The volume per atom of crystals of space group I-42m that contain oxygen: finding a suitable crystal

Which of 11 crystals of space group I-42m that contain oxygen has a volume per atom of 11.9 Å³, within 0.3 Å³? To answer this, we calculate the volume per atom of one candidate after another with r2SCAN in the unnamed code.

The mean atomic mass of each candidate is already known and is listed below.

```
candidate   mean atomic mass (u)
SrLaZr2O6                   50.5
SrNbAl2O6                   33.0
Ba6SiSnO10                  62.8
SrZrAl2O6                   32.9
BaZr2SnO6                   53.4
SrHfAl2O6                   41.6
K3VO4                       29.0
SrTiAl2O6                   28.5
YScAl2O6                    28.4
Ga4CN2O                     41.9
Be3CdO4                     25.4
```

For crystals of space group I-42m that contain oxygen, earlier results indicate that the volume per atom is mostly larger where the mean atomic mass is higher. The choice of candidate is guided accordingly.

For SrNbAl2O6, the first candidate, the volume per atom is found to be 10.0 Å³. The result falls short of the target. We therefore turn to SrHfAl2O6, whose mean atomic mass is higher at 41.6 u, and obtain 10.1 Å³. The value lies below the target, which points to a crystal with a higher mean atomic mass. For SrLaZr2O6, with 50.5 u, the result is 14.0 Å³. Assuming a straight-line relation between the last two results, we arrive at a mean atomic mass of about 45.7 u. Taking Ga4CN2O, at 41.9 u the nearest remaining, we find 11.7 Å³. This meets the requirement, and the search is complete after four runs.